I looked for a crystal among 11 crystals of space group R3m that contain carbon with an elastic constant C44 of 86 GPa, within 4 GPa, calculating the elastic constant C44 for one candidate at a time with PET-OMat-S in UPET 0.3.1.

From earlier calculations, I have the following values of formation energy for the candidates.

| candidate | formation energy (eV/atom) |
|---|---|
| HfTaVC2 | −0.5913 |
| VSi4C5 | −0.1254 |
| Ti4AlCN4 | −1.4039 |
| WSi4C5 | −0.0333 |
| Si9C | 0.1808 |
| VInC2 | 0.6463 |
| TaSi7C8 | −0.1653 |
| Nb4CrCN4 | −0.7555 |
| VAlC2 | 0.1427 |
| VGaC2 | 0.4053 |
| SiGe3C | 0.4576 |

To choose among the candidates, I relied on earlier results for crystals of space group R3m that contain carbon: in these, the elastic constant C44 is mostly lower where the formation energy is higher. Starting with HfTaVC2, I obtain 123 GPa. Because this is too high, I picked VSi4C5 next, with a higher formation energy (−0.1254 eV/atom). The calculation yields 86 GPa. This crystal is therefore the one I was looking for.